The aim of this search is to find which of 13 crystals that contain indium has a minimum direct gap of 1.62 eV, within 0.08 eV. The minimum direct gap is calculated for one candidate at a time with AM05 in Quantum ESPRESSO. Prior to these calculations, the crystal structures had been relaxed with PBE.

The search can draw on the mean atomic mass, which is known for each candidate and listed below.

```
candidate	mean atomic mass (u)
Y2ScInN4 (I-4m2)	49.20
ScAlIn2O6 (R3)	39.76
GaInAsP (I2_12_12_1)	72.61
Al3In2Sb4As (Imm2)	87.25
Al3InN4 (P3m1)	31.47
Y2AlInN4 (I-4m2)	46.96
Y2GaInN4 (I-4m2)	52.30
Sc2AlInN4 (C2/m)	35.97
Al2InAs2P (Imm2)	58.27
Sc2InN3 (Immm)	41.13
ScGaIn2O6 (R3)	44.03
LuScIn2O6 (P-3m1)	54.56
ScIn3O6 (P-3m1)	48.54
```

Earlier results for crystals that contain indium show that those with a higher mean atomic mass mostly have a smaller minimum direct gap, and this guides the choice of candidates.

The search started from ScIn3O6, for which the calculated minimum direct gap is 1.19 eV.

The last result is too low, so a crystal with a lower mean atomic mass was taken next: ScAlIn2O6, with a mean atomic mass of 39.76 u. It gave 2.70 eV.

Joining the last two results by a straight line gives a mean atomic mass of about 46.04 u for the target. Among those left, Y2AlInN4 (46.96 u) is nearest, and its result was 1.66 eV.

This crystal is therefore the one sought, and the search is concluded after three runs.